We search 11 crystals that contain cadmium for a maximum zone-centre phonon frequency without LO shift of 934 cm⁻¹ within 30 cm⁻¹, calculating each candidate separately with MACE-MPA-0 in MACE. From earlier calculations, the volume per atom of every candidate is known:

| candidate | structure | volume per atom (Å³) |
|---|---|---|
| Cd2SiSnO6 | Fm-3m | 11.1 |
| CdSe | rock salt | 23.7 |
| CdFe4P4S | I4/mmm | 18.0 |
| Ba2CdGeO5 | Pmm2 | 17.6 |
| Ta2ZnCdO7 | Imma | 12.9 |
| ZnCdSe2 | R3m | 26.8 |
| ZnCdHgTe3 | Cm | 34.4 |
| Mg2Zn2CdO5 | Imm2 | 13.1 |
| In2CdGeP4 | I-42m | 24.9 |
| CdSnS3 | R-3 | 22.7 |
| CdSn2Pb3S6 | Cmmm | 25.5 |

The search draws on a trend from earlier results: crystals that contain cadmium with a larger volume per atom mostly have a lower maximum zone-centre phonon frequency without LO shift.

The search begins with ZnCdHgTe3, which gives 159 cm⁻¹. The result falls short of the target. We pick Ba2CdGeO5, with a smaller volume per atom of 17.6 Å³, and obtain 743 cm⁻¹. A straight line through the last two results puts the target at a volume per atom of about 12.1 Å³. Among the remaining candidates, Ta2ZnCdO7 comes nearest (12.9 Å³), and it gives 928 cm⁻¹. That matches the target of 934 cm⁻¹ within the tolerance, and the search ends after three runs.